The question here is at which biaxial strain in the (001) plane the strain normal to the plane of Ga2InSbAs2 (Imm2) reaches −2.06 %, within 0.20 %. We answer it with LDA calculations in CP2K. Only a fixed set of settings is available for runs, namely -2, -1, +1 and +2 %.

Our first run is at +1 %, with a result of −0.98 %.

The value so far is too high. Since a crystal that is stretched in a plane usually gets thinner across it, the next setting to try is +2 %, and it gives −1.97 %.

This is close enough to the target of −2.06 %, which ends the search after two runs.